We look among 12 crystals of space group Fm-3m that contain oxygen for one whose elastic constant C11 is 289.84 GPa, to within 9.00 GPa. Each candidate is calculated separately with MACE-MPA-0 in MACE 0.3.16. The table lists the formation energy of every candidate, taken from earlier calculations.

\begin{tabular}{lr}
\hline
candidate & formation energy (eV/atom) \\
\hline
LuYAl2O6 & -3.3198 \\
NaSr2ClO6 & -1.2052 \\
Ba2LiReO6 & -2.4726 \\
TaAlPb2O6 & -2.3627 \\
KLaTi2O6 & -3.1466 \\
Sr2TiSnO6 & -2.8237 \\
KHf2TiO6 & -2.7161 \\
CaTi2SnO6 & -2.7915 \\
LaYGa2O6 & -2.6836 \\
HfNbSn2O6 & -2.2665 \\
BaSrTi2O6 & -3.2513 \\
Sc6In2O & -0.9564 \\
\hline
\end{tabular}

Among crystals of space group Fm-3m that contain oxygen, a higher formation energy has mostly gone with a lower elastic constant C11 in earlier results, so the search uses that.

First candidate: Ba2LiReO6. Its elastic constant C11 comes out at 107.11 GPa. Too low, so we go to a lower formation energy: LuYAl2O6 (-3.3198 eV/atom), which gives 367.05 GPa. On a straight line through the last two points, the target needs a formation energy of roughly -3.0682 eV/atom. Nearest among those left: KLaTi2O6, at -3.1466 eV/atom. It gives 328.98 GPa. Linear estimate from the last two results: a formation energy of about -2.9685 eV/atom. The closest remaining candidate is Sr2TiSnO6 (-2.8237 eV/atom). Result: 285.92 GPa. So this is the crystal we were looking for.